This entry seeks the biaxial strain in the (001) plane at which ZrO2 (P4_2/nmc) has a band gap of 3.410 eV. A deviation of 0.030 eV is accepted. The runs use PBEsol in Quantum ESPRESSO. Each run must use one of the settings 0, +1, +2 and +3 %.

Run one is at +1 %. It gives 3.798 eV. The value is too high. One run gives no direction. The second run, at 0 %, yields 4.003 eV. A straight line through the two latest points reaches the target at roughly +2.9 %. The setting +3 % comes closest. The run there gives 3.400 eV. This lies within the tolerance, and the search ends.